Among 13 crystals that contain silver, we search for one with a volume per atom of 19.9 Å³ within 0.6 Å³, calculating each candidate separately with PBEsol in VASP. The following table gives the known mean atomic mass of each candidate.

<table>
<tr><th>candidate</th><th>structure</th><th>mean atomic mass (u)</th></tr>
<tr><td>LiAg3C2O6</td><td>P1</td><td>37.5</td></tr>
<tr><td>Ag2SiO3</td><td>Cmcm</td><td>48.6</td></tr>
<tr><td>CdAg3</td><td>Cu3Au type</td><td>109.0</td></tr>
<tr><td>TaAgS3</td><td>R3c</td><td>77.0</td></tr>
<tr><td>AgRu3</td><td>Cmmm</td><td>102.8</td></tr>
<tr><td>In2AgAu</td><td>P3m1</td><td>133.6</td></tr>
<tr><td>CsKScAgCl6</td><td>P4/nmm</td><td>53.8</td></tr>
<tr><td>YAg3Si2</td><td>P6/mmm</td><td>78.1</td></tr>
<tr><td>MgAg2SnTe4</td><td>Ama2</td><td>108.6</td></tr>
<tr><td>BaAlAgH6</td><td>F-43m</td><td>30.9</td></tr>
<tr><td>Al2TlAgF8</td><td>I4/mmm</td><td>43.2</td></tr>
<tr><td>AlAg</td><td>P-3m1</td><td>67.4</td></tr>
<tr><td>Eu2CuAgP2</td><td>P-6m2</td><td>89.5</td></tr>
</table>

The next candidate was chosen using a trend from earlier results for crystals that contain silver: a higher mean atomic mass mostly goes with a larger volume per atom. The first calculation, for LiAg3C2O6, gives 11.9 Å³. Since the value is too low, the next candidate is YAg3Si2, with a higher mean atomic mass of 78.1 u. Its result is 18.1 Å³. From a straight line through the last two results, the target should lie at a mean atomic mass of about 89.9 u. Eu2CuAgP2, at 89.5 u, is the nearest of those left and gives 19.7 Å³. The result matches the target of 19.9 Å³ within the tolerance, so this crystal is the one sought.